# Picking a crystal by its band gap from crystals of space group F-43m that contain oxygen

One of 16 crystals of space group F-43m that contain oxygen is wanted whose band gap is 5.312 eV within 0.200 eV. The band gap comes from r2SCAN runs in GPAW, one crystal per run. Table: volume per atom of each candidate, from earlier calculations.

| candidate | volume per atom (Å³) |
|---|---|
| NaLaCo4O8 | 10.91 |
| CsClO4 | 20.41 |
| Mg4SiSnO8 | 10.40 |
| KLaHfTiO6 | 12.87 |
| TiCO4 | 16.30 |
| TlClO4 | 18.14 |
| BeWO4 | 19.96 |
| BaMgCdTeO6 | 12.58 |
| BaCaMgTeO6 | 12.67 |
| SrCaZrHfO6 | 13.92 |
| BaNaNbBiO6 | 14.61 |
| BaSrMgTeO6 | 12.96 |
| SrCaZrTiO6 | 12.83 |
| BaSrHfTiO6 | 13.34 |
| MnGa4FeO8 | 10.78 |
| BaSrZrHfO6 | 14.43 |

Guide for the choice: in earlier results for crystals of space group F-43m that contain oxygen, the band gap was mostly larger where the volume per atom was larger.

1. First run: BaSrZrHfO6, giving 3.998 eV.
2. Too low, so next comes a crystal with a larger volume per atom: TiCO4, at 16.30 Å³. It gives 3.908 eV.
3. With TiCO4 the result moved the wrong way, which shows that the volume per atom does not account for everything. Since that is too low, TlClO4, with a larger volume per atom of 18.14 Å³, is next. Result: 5.257 eV.

It meets the target 5.312 eV, and the search ends with this crystal.